Adjusting biaxial strain in the (001) plane to reach a set in-plane stress for ScAl2InN4 (P2/m)

Calculations with PET-OMat-S in UPET 0.3.1 are used to find the biaxial strain in the (001) plane at which the in-plane stress of ScAl2InN4 (P2/m) equals 7.18 GPa to within 0.80 GPa. The available settings are limited to -2, -1, +1 and +2 %, and no runs are possible in between.

A first run at +1 % gives a value of 4.67 GPa. Status: the value is too low. It is known that more stretching needs more tensile stress. Setting +2 % lies on the side this indicates, and its result is 8.86 GPa. Outcome: no setting found. The results for the neighbouring settings +1 % and +2 % enclose the target, 7.18 GPa, but each lies outside the tolerance. Of the two, +2 % comes closest with 8.86 GPa, and interpolating linearly gives the target at roughly +1.6 %.